Search among crystals that contain sodium for a target minimum direct gap

Calculations with PBE in the unnamed code were run on 12 crystals that contain sodium, one at a time, to find one whose minimum direct gap reached 2.2 eV within 0.1 eV. The formation energy of each candidate was already known from earlier calculations:

<table>
<tr><th>candidate</th><th>formation energy (eV/atom)</th></tr>
<tr><td>NaHf2HO5 (Cm)</td><td>-2.627</td></tr>
<tr><td>NaYZr2O6 (Fm-3m)</td><td>-2.893</td></tr>
<tr><td>NaLaTa2O7 (I-4m2)</td><td>-2.921</td></tr>
<tr><td>Na3CuI4 (P-43m)</td><td>-1.035</td></tr>
<tr><td>NaAu7O4 (C2/m)</td><td>-0.145</td></tr>
<tr><td>Na4LiBr5 (I4/mmm)</td><td>-1.629</td></tr>
<tr><td>NaSr2LaTi4O12 (P-42m)</td><td>-3.078</td></tr>
<tr><td>Na4Zn4AsP3 (P-43m)</td><td>-0.270</td></tr>
<tr><td>Na2TaAsO6 (R-3)</td><td>-1.979</td></tr>
<tr><td>BaNaHfBiO6 (F-43m)</td><td>-2.178</td></tr>
<tr><td>Na2TaNbO6 (P4/m)</td><td>-2.566</td></tr>
<tr><td>NaTaS3 (R3c)</td><td>-0.946</td></tr>
</table>

Guide for the choice: in earlier results for crystals that contain sodium, those with a higher formation energy mostly had a smaller minimum direct gap.

First candidate: NaTaS3. Its minimum direct gap came out as 1.0 eV.

Too low, so a crystal with a lower formation energy was taken next: Na2TaAsO6 (formation energy -1.979 eV/atom). It gave 2.5 eV.

The last two results, joined by a straight line, placed the target near a formation energy of -1.772 eV/atom. The nearest candidate left, Na4LiBr5 at -1.629 eV/atom, was run next and gave 4.1 eV.

Against the rule of thumb, the value for Na4LiBr5 moved further from the target. So the formation energy was not the only factor, and the search continued. Result too high. Moved to a higher formation energy with Na3CuI4 (-1.035 eV/atom): 2.1 eV.

The value fell within the tolerance, so the search ended with this crystal.